Looking for the biaxial strain in the (0001) plane that puts the in-plane stress of CaHgSO (P6_3mc) at -1.8 GPa to within 0.2 GPa, using PBEsol calculations in the unnamed code. The available settings are limited to -1.6, -0.8, +0.8 and +1.6 %, and the answer must be sought among these.

We started at +1.6 % and got 1.7 GPa. With the value too high and knowing that more stretching needs more tensile stress, we step over to +0.8 %. That run gives 0.9 GPa.

From a straight line through the two latest results, the target should be near -1.90 %. At -1.6 %, the closest option, the result is -1.9 GPa. That is within the tolerance, so the search stops here after three runs.